A search was made for the thickness of a film with (110) faces at which the mean nearest-neighbour distance of NiCu (P4/mmm) equals 2.472 Å to within 0.003 Å, using PBE as implemented in SIESTA 5.4.2. Only the settings 3.5, 7, 10.5 and 14 Å can be examined, as the runs are restricted to these values.

Starting at 14 Å, the calculation gives 2.479 Å.

With the first run placed at one end of the range of settings and its result too high, the remaining candidates all lay on one side, and the following run, at 10.5 Å, gave 2.472 Å.

This is close enough to the target of 2.472 Å, and the search ended after two runs.